**Which of the crystals of three elements reaches the wanted bulk modulus**

Among 9 crystals of three elements, the aim is to find a crystal with a bulk modulus of 32.4 GPa, within 6.0 GPa. Each candidate is calculated in turn, using MACE-MPA-0 in MACE 0.3.16. Earlier calculations already provide the mean nearest-neighbour distance for every candidate, and these values are collected in the following table.

```
candidate          mean nearest-neighbour distance (Å)
Nb3Cr3Si2 (R32)                                 2.4799
Fe9Ni2Pt (P4/mmm)                               2.4997
AgInTe2 (P-4m2)                                 2.8197
In4As3P (R3m)                                   2.6415
TiVC (P3m1)                                     2.0638
HfTaSi2 (Pmmm)                                  2.6477
MgMn5Ir2 (Amm2)                                 2.6251
CuAg6Pt7 (Amm2)                                 2.7787
Ti2NbN3 (I4/mmm)                                2.0869
```

Earlier results for crystals of three elements indicate that a larger mean nearest-neighbour distance mostly goes with a lower bulk modulus, and the workflow uses this to choose among the candidates. The search starts with CuAg6Pt7, and the calculation gives 140.6 GPa. With the last result too high, AgInTe2 is chosen next for its larger mean nearest-neighbour distance of 2.8197 Å. Its calculation gives 35.4 GPa. The result matches the target of 32.4 GPa within the tolerance, so the search stops with this crystal.